**Strain along [001] under uniaxial stress and the transverse strain of VO2 (Pnma)**

Task: find the strain along [001] under uniaxial stress at which VO2 (Pnma) has a transverse strain of 0.4 % (tolerance 0.1 %). Method: r2SCAN, in the unnamed plane-wave code. The admissible settings are -2, -1, +1 and +2 %, and no others.

Run 1 (+2 %): -0.6 %. Result so far: too low. Known relation: a crystal that is stretched in one direction usually shrinks across it. Next setting accordingly: +1 %. Value: -0.3 %. Estimate (straight line, last two runs): -1.3 %. Available setting closest to it: -1 %, with 0.4 %. The result lies within the tolerance around the target 0.4 %. The search stops after three runs.